Among antimony-doped crystals that contain tin, one with the right maximum gap near the Fermi level

Among 11 antimony-doped crystals that contain tin, we look for one whose maximum gap near the Fermi level is 0.55 eV, give or take 0.07 eV, using r2SCAN in VASP 6.6.1 to calculate one candidate after another. Earlier calculations give the distance to the site's neighbours of each candidate, as listed below.

\begin{tabular}{lrrr}
\hline
candidate & crystal structure & defect & mean distance to neighbours (Å) \\
\hline
Si11Sn & P-4m2 & Sb-doped, cell of 48 atoms & 2.5780 \\
SnS & Pnma & Sb-doped, cell of 32 atoms & 2.5763 \\
Si5SnC6 & Cm & Sb-doped, cell of 24 atoms & 2.0823 \\
Sr3Sn2O7 & Cmcm & Sb-doped, cell of 24 atoms & 2.0532 \\
K2SnAs2 & Ibam & Sb-doped, cell of 30 atoms & 2.7153 \\
TiSn3S8 & R-3m & Sb-doped, cell of 24 atoms & 2.5921 \\
Si5Ge6Sn & Pm & Sb-doped, cell of 24 atoms & 2.6086 \\
SiGeSnN4 & Imma & Sb-doped, cell of 28 atoms & 2.0961 \\
HfSnO4 & Cmmm & Sb-doped, cell of 24 atoms & 2.1007 \\
Mg4Si2GeSnN8 & P1 & Sb-doped, cell of 32 atoms & 2.0848 \\
Si4SnC5 & P3m1 & Sb-doped, cell of 40 atoms & 2.1079 \\
\hline
\end{tabular}

Within antimony-doped crystals that contain tin, earlier results link a larger distance to the site's neighbours to a smaller maximum gap near the Fermi level in most cases. That link steers the choice.

The first candidate is Sb-doped Si5Ge6Sn, with a maximum gap near the Fermi level of 0.28 eV. The result lies below the target. We move to a crystal with a smaller distance to the site's neighbours, Sb-doped SnS (2.5763 Å), and get 0.76 eV. That is too high, so the next candidate should have a larger distance to the site's neighbours: Sb-doped TiSn3S8, at 2.5921 Å. It gives 0.26 eV. The value falls short, which calls for a smaller distance to the site's neighbours. Next comes Sb-doped Si11Sn, with 2.5780 Å, and it yields 0.53 eV. That is close enough to the target to end the search, after four runs, with this crystal.